The Debye temperature of 12 crystals of two elements is calculated one by one with PBEsol in the unnamed code until one comes within 10 K of 786 K. The candidates are listed below together with their known mean atomic masses.

```
candidate           mean atomic mass (u)
Pt5Rh (P4/mmm)                     179.7
Ti3N2 (R-3m)                        34.3
Zn3Ni (Cu3Au type)                  63.7
AuPt (WC type)                     196.0
W2C (CdI2 type)                    126.6
CoW (R-3m)                         121.4
Pd5Mo (P-62m)                      104.7
TiO2 (rutile)                       26.6
ScCu (CsCl type)                    54.3
TiNi3 (Cu3Au type)                  56.0
CuRu3 (Cu3Au type)                  91.7
Ni7Pd (Fm-3m)                       64.7
```

Since earlier results for crystals of two elements show that those with a higher mean atomic mass mostly have a lower Debye temperature, the mean atomic mass of each candidate offered a guide to where its Debye temperature would lie.

The first result is that of CoW: 300 K. The result is too low. Turning to a lower mean atomic mass, the next candidate is TiO2 (26.6 u), which gives 780 K. The search ends here, as this crystal is the one that was looked for.